Looking among 10 crystals that contain scandium for a formation energy of -1.404 eV/atom within 0.100 eV/atom. Formation energy is calculated for one candidate at a time, with LDA in Quantum ESPRESSO 7.5. From earlier calculations, the candidates have the following volumes per atom.

| candidate | structure | volume per atom (Å³) |
|---|---|---|
| La2ScNb | Pmm2 | 24.708 |
| ScNiAs | half-Heusler | 15.448 |
| LaScAl2O6 | R32 | 9.951 |
| Sc2SeS2 | I-4m2 | 22.797 |
| La2ScGaO6 | P4/mmm | 11.985 |
| Sc3AlInN5 | R3m | 10.599 |
| Sc3GaPb | Pm-3m | 24.009 |
| MgScAu2 | Heusler | 17.381 |
| ScGaO3 | R3c | 10.281 |
| YSc2AlN4 | Pmmm | 11.054 |

For crystals that contain scandium, earlier results link a larger volume per atom mostly to a higher formation energy, which guides the next choice.

Run 1 is La2ScNb, with formation energy at 0.375 eV/atom.

To bring the result down, ScNiAs was tried, having a smaller volume per atom of 15.448 Å³. It gives -1.078 eV/atom.

Linear estimate from the last two results: volume per atom about 13.370 Å³. Closest remaining is La2ScGaO6, at 11.985 Å³, giving -3.374 eV/atom.

The search stops here. Judging by the results so far and the rule that guided the search, the wanted crystal has a volume per atom between 11.985 Å³ and 15.448 Å³. None of the candidates not yet tried is in that range. The closest so far is ScNiAs, with -1.078 eV/atom.